# Locating a target value of maximum zone-centre phonon frequency without LO shift among crystals of space group Pm

This section describes a search among 8 crystals of space group Pm for a maximum zone-centre phonon frequency without LO shift of 394 cm⁻¹ (tolerance 10 cm⁻¹). Candidates were calculated sequentially with MACE-MPA-0 in MACE.

For reference, the values of mean nearest-neighbour distance obtained in earlier calculations are summarised below for all candidates.

| candidate | mean nearest-neighbour distance (Å) |
|---|---|
| Zr4CoNi3Si4 | 2.4872 |
| ZrTiSiGe | 2.5790 |
| Pt3IrSi3Ge | 2.4400 |
| NiIrSiGe | 2.3789 |
| Ti2V2CN | 2.0190 |
| BaSrGa2As2 | 2.8348 |
| MnFe2Ni6Pd3 | 2.5293 |
| HfSiGeN4 | 1.8159 |

Among crystals of space group Pm, a larger mean nearest-neighbour distance has in earlier results mostly gone with a lower maximum zone-centre phonon frequency without LO shift. The selection of candidates was guided accordingly.

The calculation for Pt3IrSi3Ge, the first candidate, gives 382 cm⁻¹.

Being below the target, this result points to a smaller mean nearest-neighbour distance. NiIrSiGe, with 2.3789 Å, was therefore calculated next and gives 387 cm⁻¹.

This is the crystal sought, identified after two runs.